### A crystal with a chosen density among crystals of space group P-3m1

Among 11 crystals of space group P-3m1, we search for a density of 5.057 g/cm³, with a tolerance of 0.100 g/cm³. The density is calculated for one candidate after another, with PBE in VASP.

For each candidate, the mean atomic mass is known in advance. The values are listed here.

\begin{tabular}{lr}
\hline
candidate & mean atomic mass (u) \\
\hline
Si2Bi2S & 101.2 \\
Ba3O2 & 88.8 \\
ZrBr5 & 81.8 \\
ZrHf3S8 & 73.6 \\
CdS2O2 & 41.7 \\
Ti3W2 & 102.3 \\
TiAl3Ni2 & 41.0 \\
PdPt2Se6 & 107.8 \\
Y2Be2N & 42.0 \\
MgTl2S2 & 99.4 \\
CuSn2 & 100.3 \\
\hline
\end{tabular}

For crystals of space group P-3m1, earlier results show that the mean atomic mass and the density mostly rise together. So a higher mean atomic mass points to a higher density. I chose candidates with this in mind.

The first candidate is PdPt2Se6. Its density comes out as 7.013 g/cm³. That value is too high. We move to a lower mean atomic mass and take ZrHf3S8, whose mean atomic mass is 73.6 u. The result is 4.867 g/cm³. Fitting a straight line to the last two results, we expect the target at a mean atomic mass of about 76.6 u. The best match left is ZrBr5, with 81.8 u. This gives 4.285 g/cm³. With ZrBr5, we got further from the target. This does not fit the rule of thumb. The mean atomic mass is only part of the story. The search continues. Since the result is too low, we look for a higher mean atomic mass. MgTl2S2 has 99.4 u. Its result is 5.778 g/cm³. A straight line through the last two results puts the target at a mean atomic mass of about 90.9 u. Of the crystals left, Ba3O2 comes closest, at 88.8 u. It gives 5.067 g/cm³. It meets the target within the tolerance. The search needed five runs to find this crystal.